We want to find the biaxial strain in the (110) plane at which GeS2 (I-42d) has a band gap of 2.415 eV, give or take 0.004 eV. To find it, we run PBEsol in the unnamed code. The set of possible runs is limited to -1.2, 0, +1.2 and +2.4 %.

The first run, at +1.2 %, gives 2.386 eV. The result is too low. To find out which direction helps, we make a second run at 0 %, which comes out at 2.357 eV. A linear estimate from the last two points puts the target near +2.4 %. So we go to +2.4 %, the closest available setting, and get 2.417 eV. With 2.417 eV at +2.4 %, the target is met, after three runs altogether.

The runs from the steps above are collected in the table below, in order.

```json
[
  {"strain (%)": 1.2, "band gap (eV)": 2.386},
  {"strain (%)": 0, "band gap (eV)": 2.357},
  {"strain (%)": 2.4, "band gap (eV)": 2.417}
]
```